## In search of the right pressure: the lattice parameter a of NbWSi3Ge (Cm)

At which pressure does the lattice parameter a of NbWSi3Ge (Cm) reach 8.63 Å, within 0.01 Å? Calculations with PBEsol in CP2K 2026.2 are used to answer this question. Within this study, a crystal can be computed at 0, 2, 4 and 8 GPa only.

A first calculation at 4 GPa yields 8.67 Å. It is well established that pressure usually shortens the lattice parameters. As the current result was too high, the setting 8 GPa was the sensible next choice, and it returned 8.63 Å. With this result inside the tolerance, the search is complete after two runs.